**Finding the biaxial strain in the (001) plane that gives MnFe2CoB2 (Cm) a target density**

This page tracks a search for the biaxial strain in the (001) plane that brings the density of MnFe2CoB2 (Cm) to 7.82 g/cm³ within 0.02 g/cm³, with each run done in VASP 6.6.1 at the PBE level. Because runs can only be done at -1.6, -0.8, 0, +0.8 and +1.6 %, the question has to be settled at one of these settings.

A first run at 0 % comes out at 7.74 g/cm³. Our current value is too low. Physics points the way here: stretching a crystal usually lowers its density. Following that, we moved to -1.6 % and obtained 7.90 g/cm³.

Fitting a straight line through the two most recent results gives about -0.80 %, and the nearest setting, -0.8 %, yields 7.82 g/cm³. That is close enough to the target of 7.82 g/cm³, and no further runs are needed.